Calculations with PBEsol in VASP serve to find the strain along [001] under uniaxial stress at which the transverse strain of In4Ag3 (I4/mmm) equals 0.7 % within 0.1 %. Runs could be performed at -1.5, -0.75, +0.75 and +1.5 % and at no other settings.

Starting at +0.75 %, the result is -0.4 %. It is known that a crystal that is stretched in one direction usually shrinks across it. As the current value is too low, the next run uses -0.75 % and gives 0.3 %. A linear estimate from the last two runs puts the target near -1.61 %. The closest setting available is -1.5 %, which gives 0.7 %. The search thus ends after three runs, the target of 0.7 % being met within the tolerance.

In order of execution, the runs are as follows.

```
strain (%)  transverse strain (%)
0.75                         -0.4
-0.75                         0.3
-1.5                          0.7
```